At what thickness of a film with (111) faces does the density of states near the Fermi level of ZrIr3 (Cu3Au type) reach 0.961 states/eV per atom, to within 0.010 states/eV per atom? We answer this with calculations using PBE in Quantum ESPRESSO 7.5. The set of available settings is limited to 6.9, 9.2, 11.5 and 13.8 Å.

At 11.5 Å, the first calculation gives 1.023 states/eV per atom. This is too high. With only one run it is not clear which way to go, so a second run is made at 9.2 Å. It gives 1.125 states/eV per atom. The value moved away from the target. Trying 13.8 Å, on the other side, gives 0.962 states/eV per atom. The target of 0.961 states/eV per atom is met within the tolerance, and the search ends here.